**Identification among crystals that contain carbon of a crystal with a given maximum zone-centre phonon frequency without LO shift**

The aim is to identify, among 9 crystals that contain carbon, one whose maximum zone-centre phonon frequency without LO shift equals 787.24 cm⁻¹ within 10.00 cm⁻¹. Each candidate is calculated separately in UPET 0.3.1 using PET-MAD-S 1.6. The values of the mean atomic mass, known beforehand for all candidates, are given in the table below.

| candidate | mean atomic mass (u) |
|---|---|
| TiRuCN (Cm) | 43.7 |
| TaAlCN (P3m1) | 58.5 |
| Ca2Y2Sb2C (P-6m2) | 73.4 |
| Nb2W2CN3 (P3m1) | 75.9 |
| Zr3Mo3C2N4 (P-3m1) | 53.5 |
| NbVC (I-4m2) | 52.0 |
| TaAlC2 (R-3m) | 58.0 |
| Mo4C3 (Cmmm) | 60.0 |
| SrAg4TeC (R3m) | 94.1 |

The search is guided by earlier results for crystals that contain carbon: in these, a higher mean atomic mass is mostly accompanied by a lower maximum zone-centre phonon frequency without LO shift. Nb2W2CN3 is taken as the starting candidate, and its maximum zone-centre phonon frequency without LO shift is found to be 690.23 cm⁻¹. Too low. The search turns to Mo4C3, whose mean atomic mass of 60.0 u is lower, and finds 706.58 cm⁻¹. This lies below the target. With its lower mean atomic mass of 52.0 u, NbVC is calculated next and gives 785.41 cm⁻¹. This is close enough to the target of 787.24 cm⁻¹, and the search concludes with this crystal after three runs.